### Finding the biaxial strain in the (100) plane that gives Zr2Nb3C2N3 (I4mm) a target volume per atom

The goal is a volume per atom of 12.03 Å³, within 0.04 Å³, for Zr2Nb3C2N3 (I4mm), and the setting we vary is the biaxial strain in the (100) plane. All runs use PBE in VASP. Because runs can only be done at -3, -1.5, 0, +1.5 and +3 %, the question has to be settled at one of these settings.

At 0 %, the first calculation yields 11.60 Å³. Our current value is too low. Physics points the way here: stretching a crystal usually gives it more volume. Following that, we moved to +1.5 % and obtained 11.83 Å³. A straight line through the last two runs reaches the target at about +2.8 %. The nearest available setting is +3 %, and it gives 12.06 Å³. The result is within the tolerance, which completes the search after three runs.